### Selection among crystals of three elements by volume per atom

Among 10 crystals of three elements, we seek one with a volume per atom of 12.532 Å³ within 0.800 Å³. The volume per atom is calculated for one candidate at a time with PET-OMAD-S in UPET. The following table gives the known mean atomic mass for all candidates.

| candidate | structure | mean atomic mass (u) |
|---|---|---|
| Au2BrCl | Amm2 | 127.3 |
| V2CN | P4/mmm | 32.0 |
| AlGa3Bi4 | R3m | 134.0 |
| GeSn2C | Pmn2_1 | 80.5 |
| Si3SnO8 | Cmmm | 27.6 |
| CaZn3S4 | P3m1 | 45.6 |
| TaNbAg2 | P4/mmm | 122.4 |
| TiZnSb2 | R3m | 89.2 |
| CuBiS2 | I-42d | 84.2 |
| Ga6PN5 | P31m | 43.3 |

Earlier results for crystals of three elements show that those with a higher mean atomic mass mostly also have a larger volume per atom. This tendency guides the choice of candidates.

The first candidate is TaNbAg2, with a calculated volume per atom of 16.829 Å³. The result being too high, the search proceeds to CuBiS2, whose mean atomic mass of 84.2 u is lower. It returns 23.464 Å³. Contrary to the rule of thumb, CuBiS2 moved the result away from the target. Evidently the mean atomic mass does not account for everything, and the search goes on. With the result too high, Si3SnO8 is selected for its lower mean atomic mass (27.6 u). Its calculated value is 8.873 Å³. A linear estimate from the two most recent results suggests a mean atomic mass of approximately 41.8 u. The nearest remaining candidate is Ga6PN5, with 43.3 u, which yields 12.586 Å³. This identifies the crystal sought, and no further candidates need to be examined.